The question addressed here is at which strain along [010] under uniaxial stress the mean nearest-neighbour distance of FeCo9 (Amm2) comes to 2.462 Å, allowing a deviation of 0.002 Å. Calculations with PET-OMat-S, run in UPET 0.3.1, are used to answer it. The settings available for runs are -3, -2, -1 and 0 %, and each run uses exactly one of them.

Starting at 0 %, the value obtained is 2.466 Å.

The result up to here was too high. Given that stretching a crystal usually moves its atoms apart, the appropriate next setting was -1 %, and it gave 2.462 Å.

The result falls within the tolerance around the target 2.462 Å, which ended the search after two runs.